In this exercise we look among 11 films with (110) faces for one with an electron affinity of 3.4 eV, within 0.1 eV. The electron affinity is calculated for one candidate at a time with r2SCAN in the unnamed plane-wave code. All calculations start from structures that were relaxed with PBE in a previous step. Before starting, we gather the band gap of each candidate from earlier calculations in the following table.

| candidate | crystal structure | film | band gap (eV) |
|---|---|---|---|
| ReMoTe2S2(110) | Imm2 | 10.2 Å | 0.23 |
| NaLaO2(110) | – | 8 Å, La at the surface | 2.18 |
| Na5La3Lu2O10(110) | – | 8 Å, Lu at the surface | 2.52 |
| GeSn(110) | zinc blende | 4.4 Å, H-capped | 1.69 |
| K2MgMnF6(110) | C2/m | 12.4 Å | 3.08 |
| TaAgS3(110) | Cmcm | 13.2 Å | 0.22 |
| Pb6Te2SeS3(110) | P2/m | 11.5 Å | 0.74 |
| Sn4PbTe4Se(110) | I4mm | 6.4 Å | 0.74 |
| InCuSe2(110) | I-42d | 4.1 Å | 1.40 |
| V2Cd2O7(110) | C2/m | 5.5 Å | 2.94 |
| Ba2ZnMoO6(110) | Fm-3m | 5.8 Å | 2.41 |

Among films with (110) faces, earlier results show that the electron affinity is mostly smaller when the band gap is larger, which gives us a sensible order in which to test the candidates. We begin the search with NaLaO2(110), obtaining an electron affinity of 1.3 eV. Too low. A crystal with a smaller band gap should bring us closer, so we try Pb6Te2SeS3(110) with 0.74 eV, which gives 4.1 eV. From the last two results, a linear estimate gives a band gap of roughly 1.10 eV. Among the candidates left, InCuSe2(110) is nearest with 1.40 eV. The result is 4.0 eV. Because the value is above the target, we look for a larger band gap and take GeSn(110) (1.69 eV). Its result is 3.4 eV. This crystal is therefore the one we were looking for, and the search ends here.